Our target is a volume per atom of 16.190 Å³ for HfTiSi2 (Pmc2_1), within 0.006 Å³. We vary the strain along [100] under uniaxial stress and calculate each setting with CHGNet 0.3.0 in the chgnet package. We treat the settings as a discrete list: -2.4, -1.2, 0, +1.2 and +2.4 %. A run at any value outside this list is not possible.

A first calculation at 0 % gives 16.162 Å³. So far the result is too low. We know that stretching a crystal usually gives it more volume. This points us to +2.4 %, and the run there gives 16.208 Å³. A straight line through the last two runs reaches the target at about +1.5 %. The nearest available setting is +1.2 %, which gives 16.190 Å³. The result matches 16.190 Å³ within the tolerance, which ends the search.